For SiC (wurtzite), we searched for the biaxial strain in the (0001) plane yielding a band gap of 2.58 eV within 0.02 eV, with each run calculated at the rSCAN level in GPAW 26.7.0. Runs can be carried out only at -1.5, -0.75, 0, +0.75 and +1.5 %, with no intermediate settings.

The first run, at 0 %, gives 2.68 eV. The result lies above the target. Because the direction of change is not yet known, a second run at +0.75 % was performed, which gives 2.76 eV. According to a linear estimate from the last two runs, the target is reached at about -0.94 %. At -0.75 %, the closest available setting, we find 2.59 eV. This value is within the tolerance, so the search ends after three runs.